# Finding the strain along [1-100] under uniaxial stress that gives TiSiC2 (P3m1) a set band gap

At which strain along [1-100] under uniaxial stress does the band gap of TiSiC2 (P3m1) come to 1.37 eV, within 0.01 eV? We find out with r2SCAN in GPAW. We restrict the search to the settings we can compute, which are 0, +1.5, +3 and +4.5 %.

At +4.5 % the calculation gives 1.21 eV. With the first run placed at the extreme end of the range and its result too low, the search could only move in one direction. +1.5 % was therefore tried next, giving 1.31 eV. A straight line through the last two runs reaches the target at about −0.3 %. The nearest available setting is 0 %. It gives 1.38 eV. This meets the target of 1.37 eV. The search ends.

The table below gives the runs in the sequence they were made.

| strain (%) | band gap (eV) |
|---|---|
| 4.5 | 1.21 |
| 1.5 | 1.31 |
| 0 | 1.38 |